We are looking among 14 crystals that contain nickel for one with a maximum instantaneous d-shell moment of 1.636 μB, give or take 0.030 μB. Candidates are calculated one by one with PBEsol+DMFT in w2dynamics 1.1.5 on the bands of Quantum ESPRESSO 7.5. Before these calculations, the structures were relaxed with a different method, r2SCAN. The calculations assume a paramagnet at 600 K. We already have the maximum lasting d-shell moment of every candidate from earlier calculations. The table sums it up.

```json
[
  {"candidate": "Al3NiRh2", "structure": "P-3m1", "max. lasting moment of a d shell (μB)": 0.12},
  {"candidate": "Ta2Ni", "structure": "I4/mcm", "max. lasting moment of a d shell (μB)": 0.05},
  {"candidate": "NiPtSi2", "structure": "Pmn2_1", "max. lasting moment of a d shell (μB)": 0.04},
  {"candidate": "Al7Co4NiPt2", "structure": "Pm", "max. lasting moment of a d shell (μB)": 0.38},
  {"candidate": "Al3Ni", "structure": "Pmmm", "max. lasting moment of a d shell (μB)": 0.05},
  {"candidate": "AlNi", "structure": "C2/m", "max. lasting moment of a d shell (μB)": 0.05},
  {"candidate": "NbNi3", "structure": "I4/mmm", "max. lasting moment of a d shell (μB)": 0.06},
  {"candidate": "Al3NiCu2", "structure": "P-3m1", "max. lasting moment of a d shell (μB)": 0.02},
  {"candidate": "NiBiO3", "structure": "R-3c", "max. lasting moment of a d shell (μB)": 0.62},
  {"candidate": "K2NiCl4", "structure": "P4/mmm", "max. lasting moment of a d shell (μB)": 1.83},
  {"candidate": "MgNi2Te3", "structure": "P6_322", "max. lasting moment of a d shell (μB)": 0.23},
  {"candidate": "AlNiCu2", "structure": "P4/mmm", "max. lasting moment of a d shell (μB)": 0.06},
  {"candidate": "NiTe2", "structure": "CdI2 type", "max. lasting moment of a d shell (μB)": 0.07},
  {"candidate": "Al2Ni3Pt3", "structure": "Fmmm", "max. lasting moment of a d shell (μB)": 0.25}
]
```

The choice is guided by earlier results for crystals that contain nickel, where a larger maximum lasting d-shell moment usually came with a larger maximum instantaneous d-shell moment.

Our first run is on MgNi2Te3, which gives 1.007 μB.

The result is below target, so a larger maximum lasting d-shell moment is called for. NiBiO3 has 0.62 μB and comes out at 1.373 μB.

Too low. Next is K2NiCl4, whose maximum lasting d-shell moment is larger at 1.83 μB, and it gives 1.877 μB.

No hit this time. With a target of 1.636 μB and the rule we searched by, the maximum lasting d-shell moment we need lies between 0.62 μB and 1.83 μB, and none of the untried candidates falls inside it. This is after three runs. The closest value on record is K2NiCl4's, 1.877 μB.